### Crystals of three elements: search for a prescribed formation energy

This section describes a search among 13 crystals of three elements for one whose formation energy equals -1.18 eV/atom, within 0.10 eV/atom. Each candidate is calculated individually with PBE in Quantum ESPRESSO 7.5. The table below lists the previously calculated volume per atom for each of the candidates.

```
candidate	volume per atom (Å³)
Zn2SiO4 (I4/mmm)	9.5
AlPO4 (P6_3mc)	18.0
ZrHfO4 (Pc)	11.8
CoRuSi2 (P2_1)	12.2
Zr4CoAg (I422)	19.8
Mg3SeO2 (P-3m1)	13.1
AlWN2 (P3m1)	11.3
SiGe5P8 (Pm)	23.3
AlIn3P4 (Cm)	24.9
Ca2Hg3Ge (R-3m)	25.3
NbAl6Mo (P-6m2)	15.6
ZrGeO4 (Cmmm)	11.4
TaNb2N3 (Cmcm)	10.7
```

Earlier results for crystals of three elements show that those with a larger volume per atom mostly have a higher formation energy. This relation is used to guide the choice of candidates.

For NbAl6Mo, the first crystal considered, the calculation gives -0.18 eV/atom. This is too high, so a crystal with a smaller volume per atom is chosen next: TaNb2N3, with a volume per atom of 10.7 Å³. It gives -1.12 eV/atom. This is the crystal that was sought, and the search concludes here.